Runs with DD-r2SCANH in the unnamed plane-wave code were used to locate the pressure at which the band gap of H2C4SN (P2_1/c) equals 4.0 eV to within 0.1 eV. These runs start from structures that had already been relaxed with r2SCAN+D3(BJ). The set of possible settings is fixed: 0, 2, 4 and 6 GPa.

The first run is at 0 GPa and gives 4.9 eV. The first result, taken at the outermost setting, exceeded the target. The search can only move one way from there, so 4 GPa followed, giving 4.2 eV. A straight line through the last two runs reaches the target at about 5.1 GPa. The nearest available setting is 6 GPa, which gives 4.0 eV. With this result inside the tolerance, the search is complete after three runs.